The target is a band gap of 3.3 eV, with a tolerance of 0.1 eV, and the candidates are 15 crystals that contain silicon. Their band gap is calculated individually with HSE06 in PySCF. Structural relaxation preceded the calculations and was carried out with PBE. The candidates are listed below with their mean atomic mass, which is known beforehand.

| candidate | structure | mean atomic mass (u) |
|---|---|---|
| SiGeTeS3 | P1 | 54 |
| Si7C | P-4m2 | 26 |
| Si6GeSn | R3m | 45 |
| HgSiSbN | P3m1 | 91 |
| Si7Sn | P-4m2 | 39 |
| Si2Sn | P3m1 | 58 |
| SiSn3 | P6_3mc | 96 |
| Si3Ge3SnC | Cm | 54 |
| SiSn | zinc blende | 73 |
| Si7Ge | P-43m | 34 |
| SiC | wurtzite | 20 |
| SiGeO4 | F-43m | 27 |
| SiGe7 | P3m1 | 67 |
| SiGe | Pm | 50 |
| SiC | zinc blende | 20 |

In earlier results for crystals that contain silicon, the mean atomic mass and the band gap mostly move in opposite directions, a higher mean atomic mass corresponding to a smaller band gap. This trend directs the search.

Starting with Si3Ge3SnC, one obtains 0.0 eV. This is too low, so a crystal with a lower mean atomic mass is taken next: SiC (wurtzite), with a mean atomic mass of 20 u. It gives 3.3 eV. The crystal sought has thereby been found, after two runs in total.